Problem: find the pressure for which the lattice parameter a of Hf3TiO8 (I-42m) is 4.9575 Å, within 0.0050 Å. Method: calculations with PBEsol, carried out in VASP. We are restricted to runs at 0, 4, 8, 12 and 16 GPa.

The first run, at 0 GPa, gives 4.9845 Å.

The value so far is too high. Since pressure usually shortens the lattice parameters, the next setting to try is 8 GPa, which gives 4.9355 Å.

A straight line through the last two runs reaches the target at about 4.4 GPa. The nearest available setting is 4 GPa, which gives 4.9593 Å.

The search is therefore complete after three runs, with the result within the tolerance.

The table below lists every run described above, in the order in which it was made.

```
pressure (GPa)   a (Å)
0               4.9845
8               4.9355
4               4.9593
```